Search over number of layers for BP (Fmm2). Target minimum direct gap: 0.56 eV within 0.01 eV. Each run is an LDA calculation in GPAW. The available settings are 1, 2, 3 and 5 layers. No others can be run.

Run 1, at 5 layers: 0.52 eV.

An extreme setting was used for the first run. The value it gave was too low. The search can only move one way from there. 2 layers came next. It gave 0.61 eV.

Bracketed by 2 layers and 5 layers. Next setting: 3 layers, in between. Value: 0.56 eV.

This is within the tolerance. The search ends here.